# Which of the films with (10-10) faces has the work function we are after?

Which of 9 films with (10-10) faces has a work function of 2.939 eV, to within 0.050 eV? We calculate the work function for one candidate at a time, using AM05 in SIESTA.

Earlier calculations provide the following values of the mean nearest-neighbour distance for the candidates.

```
candidate	crystal structure	film	mean nearest-neighbour distance (Å)
Zr2BC(10-10)	R-3m	4.8 Å	2.1494
NiCuSb2(10-10)	P-3m1	14.0 Å	2.5339
CrPdSiSb(10-10)	–	7 Å, Si at the surface	2.5241
Mn2Fe4Ni3(10-10)	–	10 Å, Mn at the surface	2.4139
Zn3SeO2(10-10)	–	8 Å, Se at the surface	2.0303
Fe2Ni(10-10)	–	10 Å, Fe at the surface	2.3495
PtTe2(10-10)	CdI2 type	7.0 Å	2.6624
Fe4Ni3Ru2(10-10)	–	10 Å, Ru at the surface	2.3986
CrPdSbAs(10-10)	–	7 Å, As at the surface	2.5745
```

We can use earlier results for films with (10-10) faces here: those with a larger mean nearest-neighbour distance mostly have a larger work function, so this guides the choice.

The search starts with Fe4Ni3Ru2(10-10), for which we obtain 4.616 eV. Since the value is too high, we look for a smaller mean nearest-neighbour distance. Zr2BC(10-10) has 2.1494 Å, and its result is 2.920 eV. This is close enough, so this crystal is our answer after two runs.